## Determination of the biaxial strain in the (001) plane at which LaCuSeO (P4/nmm) attains a specified band gap

For LaCuSeO (P4/nmm), the biaxial strain in the (001) plane is to be found at which the band gap equals 1.75 eV within 0.01 eV. Runs are made with mBJ in VASP. The calculations were performed on structures previously relaxed at the PBE level. Runs are limited to the following settings: -2, -1, 0 and +2 %.

At 0 %, a value of 1.82 eV is obtained. Too high a value is obtained, and with one run alone the direction cannot be judged. A second run at -1 % gives 1.83 eV. The direction was wrong, and the setting is therefore moved to the other side, to +2 %. This gives 1.74 eV. The target of 1.75 eV is thus reached within the tolerance, and the search ends here.

A complete record of the runs, arranged in the order of execution, is given in the table below.

```json
[
  {"strain (%)": 0, "band gap (eV)": 1.82},
  {"strain (%)": -1, "band gap (eV)": 1.83},
  {"strain (%)": 2, "band gap (eV)": 1.74}
]
```